The aim of this numerical experiment is to find, among 12 crystals of the CsCl type, one whose elastic constant C44 is 65.37 GPa within 1.00 GPa. The elastic constant C44 is calculated with SevenNet-l3i5 in SevenNet, one candidate at a time. The starting point is the volume per atom of the candidates, taken from earlier calculations and given in the following table.

```
candidate  volume per atom (Å³)
AlRu                      13.57
ZnAu                      16.27
ScRu                      16.61
RuSi                      12.70
VMn                       11.88
MnNi                      12.42
NbCu                      15.30
HfCu                      16.93
NiB                        7.64
TiRu                      14.67
CoSn                      15.70
MgPd                      16.22
```

Among crystals of the CsCl type, a larger volume per atom has in earlier results mostly gone together with a lower elastic constant C44. The search uses this to decide which candidate to try.

The first candidate is CoSn, for which the elastic constant C44 comes out as 38.61 GPa. The result is below the target, so we continue with RuSi, a candidate with a smaller volume per atom (12.70 Å³), and obtain 65.52 GPa. With this value inside the tolerance, the crystal sought has been found, and the search ends after two runs.